Which share of Ti replaced by Zr gives HfTi3Si3Ge (Pm) the wanted density

Question: for which share of Ti replaced by Zr is the density of HfTi3Si3Ge (Pm) equal to 7.01 g/cm³, within 0.04 g/cm³? I settle it with calculations at the PET-OMAD-S level in UPET. I can only carry out calculations at 0, 33.3, 66.7 and 100 % and at no other setting.

I start at 100 %, which gives 7.27 g/cm³.

Starting from the extreme setting gave a value that is too high, so I move inward to 33.3 %. The result is 6.74 g/cm³.

A linear estimate from the last two runs puts the target at about 67 %. I use the nearest setting, 66.7 %, and obtain 7.01 g/cm³.

This satisfies the tolerance, so no further run is needed.